For 13 crystals that contain aluminium, the minimum direct gap is computed candidate by candidate with HSEsol in VASP until one reaches 3.0 eV within 0.2 eV. Geometries were taken from a preceding PBE+D3(BJ) relaxation. The candidates and their known mean atomic mass:

\begin{tabular}{lr}
\hline
candidate & mean atomic mass (u) \\
\hline
AlGa2B3N6 (P-6) & 23.6 \\
AlGa2InSe4 (P3m1) & 74.6 \\
AlIn2B3N6 (P-6) & 31.1 \\
ScAlO3 (P3m1) & 24.0 \\
AlBiS3 (P3m1) & 66.4 \\
Al2PBrCl2 (P2/m) & 39.3 \\
MgAl2H8 (P-3m1) & 7.8 \\
AlBN2 (P3m1) & 16.5 \\
AlBP2 (P-6m2) & 24.9 \\
Al2TeSe (R3m) & 65.1 \\
Al4Te2SeS (P3m1) & 59.3 \\
AlInSe3 (Cm) & 75.7 \\
AlGa2InTe4 (P3m1) & 99.0 \\
\hline
\end{tabular}

Among crystals that contain aluminium, previous calculations indicate that those with a higher mean atomic mass mostly have a smaller minimum direct gap, which is used to select the next candidate.

Starting with MgAl2H8, the minimum direct gap is 6.1 eV. This is above the target, so the next candidate has a higher mean atomic mass: Al2TeSe, with a mean atomic mass of 65.1 u. It gives 2.0 eV. Assuming a straight line through the last two results, the target lies at a mean atomic mass of about 51.1 u. Al4Te2SeS (59.3 u) is closest and yields 2.0 eV. The result is too low. Next is a crystal with a lower mean atomic mass: Al2PBrCl2, with 39.3 u. It gives 2.7 eV. From a linear fit to the last two results, the target corresponds to a mean atomic mass near 30.7 u. AlIn2B3N6, at 31.1 u, is calculated next: 3.1 eV. With this result, the crystal matching the target of 3.0 eV is found.